Adjusting the biaxial strain in the (001) plane until YScO3 (Pnma) has the wanted band gap

The task is to find the biaxial strain in the (001) plane at which YScO3 (Pnma) has a band gap of 4.11 eV, within 0.02 eV. I use BLYP calculations in SIESTA 5.4.2 for it. These values use structures that I first relax with PBE. I can run the calculations at 0, +1.5, +3 and +4.5 % and at no other settings.

At 0 %, the first run comes out at 4.46 eV. The first run was made at an extreme of the available settings, and the value obtained was too high. Only the settings on one side therefore remain, and +3 % is taken next. It gives 4.32 eV. The last step goes the right way but not far enough, so I move on to +4.5 %. It gives 4.12 eV. This meets the target 4.11 eV within the tolerance, so no further runs are needed.